**Looking through crystals of space group I-4m2 for a given band gap**

Among 11 crystals of space group I-4m2, which one has a band gap of 1.83 eV to within 0.10 eV? We calculate the band gap with TASK in GPAW, taking one candidate at a time. These calculations start from structures relaxed with PBEsol, not with the method used for the properties themselves. The table below gives the mean atomic mass of each candidate, which is known beforehand.

```
candidate	mean atomic mass (u)
ZrTiO4	34
Cd2HgTe2Se	127
ScGa2N3	38
Si4GeC5	25
Si4PbC5	38
KLiMgTe2	65
Cd2HgS3	87
KLiZnTe2	73
KLiCdTe2	83
KLiHgTe2	100
YScP2O8	27
```

To guide the choice, we rely on earlier results for crystals of space group I-4m2: in these, a higher mean atomic mass is mostly found together with a smaller band gap.

1. The first candidate is KLiCdTe2. Its band gap is 2.81 eV.
2. The result lies above the target, and we therefore turn to a crystal with a higher mean atomic mass: KLiHgTe2, whose mean atomic mass is 100 u. It gives 1.52 eV.
3. A straight line through the last two results puts the target at a mean atomic mass of about 96 u. Of the candidates left, Cd2HgS3 comes nearest, at 87 u, and it gives 1.78 eV.

This is close enough to the target of 1.83 eV, so this is the crystal we set out to find.